## Density across crystals that contain titanium

We look for a crystal among 9 crystals that contain titanium with a density of 4.040 g/cm³. A deviation of up to 0.100 g/cm³ is accepted. Each candidate is calculated separately with VASP 6.6.1 at the revPBE level. We list the mean atomic mass of each candidate, which is already known.

```
candidate         mean atomic mass (u)
TiAl3 (I4/mmm)                    32.2
TiO2 (P4_2/mnm)                   26.6
TiTe (rock salt)                  87.7
TiAl (WC type)                    37.4
TiSi2 (Fddd)                      34.7
TiPd (P4/mmm)                     77.1
TiO (P4/mmm)                      31.9
TiNi (CsCl type)                  53.3
BaTiO3 (P4mm)                     46.6
```

We pick candidates using earlier results for crystals that contain titanium. In that group, mean atomic masses and densities mostly rise together.

We start with TiNi. The result is 6.393 g/cm³.

Above target. The next choice is TiO2, with a lower mean atomic mass of 26.6 u. Its result is 4.074 g/cm³.

The result is close enough to the target. So this crystal is the one we wanted.